## Selection among crystals of space group Cmc2_1 that contain oxygen by band gap

Among 10 crystals of space group Cmc2_1 that contain oxygen, which one has a band gap of 1.92 eV, to within 0.20 eV? Candidates are calculated one after the other with HSE06@PBE in GPAW 26.7.0. The crystal structures used in these calculations had previously been relaxed with r2SCAN.

The known values of mean atomic mass for the candidates are given below.

```
candidate,mean atomic mass (u)
Ga4CO4,39.43
Al4CO4,20.44
MgZnCdO3,41.68
Zn3SO2,43.37
In4CO4,59.48
MgZnCd2O4,47.31
LaY2AlO6,43.97
Y3AlO6,38.97
Zn2CdO3,48.53
Zr3N2O3,43.71
```

Previous calculations on crystals of space group Cmc2_1 that contain oxygen show a tendency for the band gap to be smaller when the mean atomic mass is higher. This tendency informs the choice of the next candidate.

The search begins with Zn3SO2. Its band gap is calculated to be 2.84 eV. Being above the target, this result points to a crystal with a higher mean atomic mass. Zn2CdO3, whose mean atomic mass is 48.53 u, gives 1.87 eV. The value agrees with the target of 1.92 eV within the tolerance, so this crystal is the one being looked for.